**Searching crystals of two elements for a target phonon-limited resistivity at 300 K**

Candidates: 14 crystals of two elements. Wanted: a phonon-limited resistivity at 300 K of 16.1 μΩ cm, tolerance 0.9 μΩ cm. The phonon-limited resistivity at 300 K is computed candidate by candidate with PBEsol in the unnamed code.

The following table gives the Fermi velocity of each candidate. All values come from earlier calculations.

| candidate | structure | mean Fermi velocity (×10⁵ m/s) |
|---|---|---|
| TiMo | P2_1/m | 3.29 |
| NbRe | Cmme | 5.18 |
| AgPt3 | Cu3Au type | 4.32 |
| LiPt | WC type | 8.70 |
| TiIr3 | Cu3Au type | 4.91 |
| TiW | Cmmm | 4.19 |
| ZrC | rock salt | 5.58 |
| MgZr3 | I4/mmm | 2.64 |
| V3W | P4/mmm | 3.98 |
| NbB2 | P6/mmm | 8.29 |
| Nb3Cu | Cmmm | 4.33 |
| MoB | Cmcm | 5.86 |
| V3W | Fm-3m | 4.44 |
| Cu2Ru | CdI2 type | 4.34 |

The search relies on earlier results for crystals of two elements. In these, the phonon-limited resistivity at 300 K is mostly lower where the Fermi velocity is higher. The search starts with MgZr3, which gives 51.1 μΩ cm. That is too high. Next comes a crystal with a higher Fermi velocity: NbB2, at 8.29 ×10⁵ m/s. It gives 8.6 μΩ cm. Too low. So the next pick has a lower Fermi velocity. ZrC, with 5.58 ×10⁵ m/s, gives 16.1 μΩ cm. This is the crystal the search was for. The search ends.